At which biaxial strain in the (100) plane does the density of Sc5InN6 (Cmmm) reach 5.04 g/cm³, within 0.01 g/cm³? Runs with SevenNet-l3i5 in SevenNet answer this. Runs are restricted to -1, 0, +1 and +2 %, and the search is confined to these settings.

First, +2 %: the run gives 4.84 g/cm³. It is known that stretching a crystal usually lowers its density. Because the current value is too low, the next run used 0 % and obtained 4.97 g/cm³. A straight line through the last two runs reaches the target at about -1.1 %. The nearest available setting, -1 %, gives 5.04 g/cm³. This is within the tolerance. The search is complete after three runs.

The table below lists every run described above, in the order in which they were made.

| strain (%) | density (g/cm³) |
|---|---|
| 2 | 4.84 |
| 0 | 4.97 |
| -1 | 5.04 |